The aim was to find the thickness of a film with (10-10) faces for which the ionisation energy of InSb (wurtzite) equals 4.518 eV within 0.010 eV. All runs used PBE in GPAW. Calculations are available only at the following settings: 4, 8.1, 12.1 and 16.2 Å.

We began at 4 Å, which yields 4.830 eV.
A value above the target at the limiting setting restricted the search to the settings on the opposite side. Accordingly, 8.1 Å was chosen for the second run, and it gave 4.604 eV.
The value approached the target but did not reach it. A run further along, at 12.1 Å, gives 4.547 eV.
The previous change moved the value toward the target without reaching it. Proceeding further, to 16.2 Å, yields 4.514 eV.
This lies within the tolerance of the target value, and the search therefore stops here.